Tuning the density of CrFeO3 (R-3) by biaxial strain in the (0001) plane

The task is to find the biaxial strain in the (0001) plane that brings the density of CrFeO3 (R-3) to 5.16 g/cm³ within 0.01 g/cm³. To this end, calculations were performed with r2SCAN in the unnamed plane-wave code. Only the settings -2, -1, 0, +1 and +2 % are open to calculation in the present work.

The initial run was made at 0 % and produced 5.26 g/cm³. The value obtained so far is too high. Since stretching a crystal usually lowers its density, the next run was made at +1 %, which gives 5.20 g/cm³.

On a straight-line estimate through the last two results, the target lies at about +1.7 %. The next run was therefore made at +2 %, the nearest possible setting, and gave 5.15 g/cm³. This value agrees with the target of 5.16 g/cm³ within the tolerance, and the search ends here.